We search 8 crystals that contain lanthanum for one with a band gap of 5.61 eV, within 0.07 eV, and calculate the band gap with PBEsol0 in VASP for one candidate at a time. A relaxation with r2SCAN provides the crystal structures for these calculations. The table below lists the mean atomic mass of each candidate, which is already known.

```
candidate          mean atomic mass (u)
La2YAlO6 (P-6m2)                  48.97
La2AlBiO6 (P-6m2)                 60.98
La2AlBiO6 (C2/m)                  60.98
La2LuAlO6 (P-6m2)                 57.58
La2ScAlO6 (P-6m2)                 44.58
La2YScO6 (P-3m1)                  50.77
La2ScAlO6 (C2/m)                  44.58
LiLaTi2O6 (I-42m)                 33.76
```

Among crystals that contain lanthanum, a higher mean atomic mass mostly goes with a smaller band gap, according to earlier results. The search uses this to pick candidates.

First we calculate La2AlBiO6 (P-6m2) and obtain 3.86 eV. To bring the value up, we take La2ScAlO6 (P-6m2), a crystal with a lower mean atomic mass of 44.58 u. The result is 5.61 eV. The result identifies this crystal as the one sought, which completes the search.